The search varies the biaxial strain in the (100) plane until the volume per atom of Mg2ZnCdO4 (C2/m) matches 10.270 Å³ within 0.030 Å³, using r2SCAN in the unnamed plane-wave code. Only the settings -2, -1, 0, +1 and +2 % are available for this search.

Starting at 0 %, the calculation gives 10.512 Å³. The value so far is too high. Since stretching a crystal usually gives it more volume, the search moves to -2 %, which gives 10.252 Å³. This result is close enough to 10.270 Å³, and the search ends after two runs.